For MgPbSe2 (I4/mcm), which pressure gives a mean nearest-neighbour distance of 2.746 Å, within 0.002 Å? We answer this with calculations in VASP, using PBE. Runs are possible at 0, 1, 2 and 4 GPa and at no other settings.

We begin at 0 GPa, which gives 2.793 Å. As things stand the result is too high. We know that pressure usually brings the atoms closer together, and this points towards 1 GPa. That setting gives 2.780 Å. The last two points, joined by a straight line, reach the target at about 3.6 GPa. The closest available setting, 4 GPa, gives 2.746 Å. The result falls within the tolerance, so no further runs are needed. In all, three runs were made.